### Tuning AlGaSbAs (R3m) to a chosen minimum optical phonon frequency by varying the biaxial strain in the (10-10) plane

This search asks which biaxial strain in the (10-10) plane gives AlGaSbAs (R3m) a minimum optical phonon frequency of 54.2 cm⁻¹, within 0.4 cm⁻¹. The calculations are done with PBEsol in VASP. Runs can be done at -2, -1, 0, +1 and +2 %, but not at any setting in between or beyond.

The first run, at 0 %, gives 52.7 cm⁻¹.
The value is below the target, but one run alone cannot tell us which way to move. A second run at +2 % gives 55.3 cm⁻¹.
From a straight line through the two latest results, the target should be reached at about +1.2 %. Running at +1 %, the nearest option, gives 54.0 cm⁻¹.
This result is close enough, so no further runs are needed.